The question is which of 11 crystals of four elements comes within 0.05 Å of a mean nearest-neighbour distance of 2.41 Å. Calculations with LDA in CP2K check one candidate at a time.

Already known for each candidate is the mean atomic mass, listed here:

| candidate | mean atomic mass (u) |
|---|---|
| InGe2SbTe5 (R3m) | 113 |
| AlGaInSb3 (P3m1) | 96 |
| Zn4PbTe4Se (R3m) | 106 |
| AlGaIn2Sb4 (P-4m2) | 102 |
| AlIn2SbP2 (I-4m2) | 73 |
| YScBN3 (I4mm) | 31 |
| GaIn3Se2S2 (P3m1) | 80 |
| YSbTeSe (R3m) | 104 |
| ZnGa2SiAs4 (I-42m) | 67 |
| ZnHg5SeS5 (P2) | 109 |
| AlGaB2N4 (P-42m) | 22 |

Earlier results for crystals of four elements show a trend: the mean atomic masses and mean nearest-neighbour distances mostly rise together. This trend steers the choice of the next candidate.

The first candidate is YSbTeSe, with a mean nearest-neighbour distance of 2.90 Å. The value is too high. Next comes ZnGa2SiAs4, with a lower mean atomic mass of 67 u, and it gives 2.38 Å. This crystal is the one the search looks for, and the search ends after two runs.